## Searching crystals that contain aluminium for a target transverse speed of sound

I look for a transverse speed of sound of 3.484 km/s, within 0.100 km/s, among 14 crystals that contain aluminium. Each candidate is calculated separately with PBEsol in VASP 6.6.1. From previous calculations, the candidates have the following volumes per atom:

| candidate | structure | volume per atom (Å³) |
|---|---|---|
| AlIn2As2P | Imm2 | 25.31 |
| AlNiPt | I4mm | 12.80 |
| AlB2AsP2 | I-4m2 | 14.98 |
| Al2GaP2N | I-4m2 | 16.31 |
| Al4InAs2P3 | Imm2 | 22.33 |
| Al2GaIn3Sb6 | P31m | 31.73 |
| Al3GaH12 | R-3m | 11.64 |
| Al4GaInP6 | C222 | 21.14 |
| Al4InN5 | R-3m | 9.13 |
| Al2GaSb2As | Cm | 26.98 |
| TiAlC2 | R-3m | 9.80 |
| LiAl2Ru | Heusler | 13.36 |
| ZrAl2Cu | P4/nmm | 16.33 |
| AlIn3N4 | Cm | 14.12 |

My choice follows earlier results for crystals that contain aluminium, in which the transverse speed of sound is mostly lower where the volume per atom is larger.

AlB2AsP2 comes first. It gives 5.072 km/s. Too high. Moving to a larger volume per atom, the next choice is AlIn2As2P (25.31 Å³), which yields 2.595 km/s. Linear estimate: the target lies near a volume per atom of 21.60 Å³. The closest remaining candidate is Al4GaInP6 (21.14 Å³), which gives 3.753 km/s. A linear estimate gives a volume per atom of about 22.11 Å³. Among the remaining candidates, Al4InAs2P3 is closest with 22.33 Å³. It gives 3.388 km/s. This is the crystal I was looking for.